You want to know which of 15 crystals of the Cu3Au type comes to a density of 22.43 g/cm³, give or take 0.60 g/cm³. I work through them one at a time with MS2 in VASP 6.6.1.

Here is the known mean atomic mass of every candidate.

| candidate | mean atomic mass (u) |
|---|---|
| Ir3Mo | 168 |
| MnPt3 | 160 |
| CrIr3 | 157 |
| Ti3Sn | 66 |
| Ir3W | 190 |
| Ni3Ge | 62 |
| MnNi3 | 58 |
| TaCo3 | 89 |
| Ni3Si | 51 |
| TaRu3 | 121 |
| Nb3Si | 77 |
| Pt3Sn | 176 |
| Ni3P | 52 |
| VIr3 | 157 |
| TaIr3 | 189 |

Among crystals of the Cu3Au type, a higher mean atomic mass mostly goes with a higher density, according to earlier results. That guides which candidate I try. I start with Ti3Sn, which gives 6.17 g/cm³. Too low, so I move to a higher mean atomic mass. Ir3W has 190 u and comes out at 22.22 g/cm³. That is within the tolerance, so this is the crystal the search was for.